### Which of the crystals of space group I-42d has the band gap we want

So we have 14 crystals of space group I-42d to pick from. Target band gap: 2.169 eV, tolerance 0.100 eV. Calculations are PBE in SIESTA 5.4.2, one crystal at a time.

First, the mean nearest-neighbour distance of each candidate. These come from earlier calculations.

```
candidate  mean nearest-neighbour distance (Å)
CuSnP2                                  2.3667
AlAgTe2                                 2.6989
Y2CdS4                                  2.6478
NaPN2                                   1.8552
AlCuTe2                                 2.6390
Sc2CdS4                                 2.5670
GeO2                                    1.7958
InCuSe2                                 2.5111
SnO2                                    2.0051
Zn2SiO4                                 1.7589
Zr2HfN4                                 2.0660
Ga2BiSb                                 2.7400
GaInP2                                  2.4560
La2CdS4                                 2.7787
```

For crystals of space group I-42d, a larger mean nearest-neighbour distance mostly goes with a smaller band gap. That is what earlier results show. So it guides our choice.

First candidate: AlAgTe2. Result: 1.160 eV.

Below target. Next is CuSnP2, whose mean nearest-neighbour distance is smaller, at 2.3667 Å. We get 0.000 eV.

That's the wrong way for CuSnP2, even though the rule of thumb said otherwise. So the mean nearest-neighbour distance isn't everything. The search goes on. A value below the target calls for a smaller mean nearest-neighbour distance. The choice is Zn2SiO4, whose mean nearest-neighbour distance is 1.7589 Å, and its result is 2.787 eV.

Linear estimate: a mean nearest-neighbour distance of about 1.8937 Å. Closest remaining: NaPN2, at 1.8552 Å. Value: 4.497 eV.

With NaPN2 we drifted away from the target. So there's more to it than the mean nearest-neighbour distance. Let's continue. Since the value is too high, the next choice is Zr2HfN4, with a larger mean nearest-neighbour distance of 2.0660 Å. Its result is 1.476 eV.

The straight line through the last two results hits the target near 2.0176 Å in mean nearest-neighbour distance. Of the crystals left, SnO2 is nearest, with 2.0051 Å. It comes out at 2.111 eV.

That is close enough to 2.169 eV. We are done after six runs.